Search for the biaxial strain in the (001) plane that gives MoB (Cmcm) a target maximum zone-centre phonon frequency without LO shift

At which biaxial strain in the (001) plane does MoB (Cmcm) have a maximum zone-centre phonon frequency without LO shift of 669.06 cm⁻¹? A deviation of up to 0.90 cm⁻¹ is accepted. The search uses MACE-MPA-0 calculations run in MACE 0.3.16. Only the settings -1.6, -0.8, 0, +0.8 and +1.6 % are available for runs.

The first setting is 0 %. It yields 674.80 cm⁻¹. This is above the target. A second point is needed to see the trend. It is taken at −0.8 % and gives 668.84 cm⁻¹.

The setting −0.8 % gives 668.84 cm⁻¹. The target is met after two runs. The exact target of 669.06 cm⁻¹ corresponds to about −0.770 %. This follows from interpolation between runs.